The minimum direct gap across crystals with the spinel structure and the search for a target value

Goal: a minimum direct gap of 1.63 eV, within 0.20 eV, among 14 crystals with the spinel structure. Method: r2SCAN in VASP, applied to one candidate after another. The geometries come from an earlier relaxation with PBEsol. We already know the mean atomic mass of every candidate. It is listed below:

<table>
<tr><th>candidate</th><th>mean atomic mass (u)</th></tr>
<tr><td>Zn2SiO4</td><td>31.83</td></tr>
<tr><td>ZnIn2S4</td><td>60.47</td></tr>
<tr><td>CdAl2O4</td><td>32.91</td></tr>
<tr><td>In2HgS4</td><td>79.78</td></tr>
<tr><td>MgSc2S4</td><td>34.64</td></tr>
<tr><td>MgAl2O4</td><td>20.32</td></tr>
<tr><td>ZnAl2S4</td><td>35.37</td></tr>
<tr><td>MgAl2S4</td><td>29.50</td></tr>
<tr><td>In2CdO4</td><td>58.01</td></tr>
<tr><td>Sc2CdO4</td><td>38.05</td></tr>
<tr><td>Al2HgS4</td><td>54.68</td></tr>
<tr><td>Ge2SiN4</td><td>32.77</td></tr>
<tr><td>Mg2SiO4</td><td>20.10</td></tr>
<tr><td>ZnAl2O4</td><td>26.19</td></tr>
</table>

Earlier results on crystals with the spinel structure help here. Where the mean atomic mass is higher, the minimum direct gap is mostly smaller. The next candidate is chosen on this basis.

We start with Zn2SiO4. The result is 3.27 eV. Above the target, so we move to a higher mean atomic mass. Al2HgS4 (54.68 u) yields 1.78 eV. This crystal is the one sought. The search took two runs.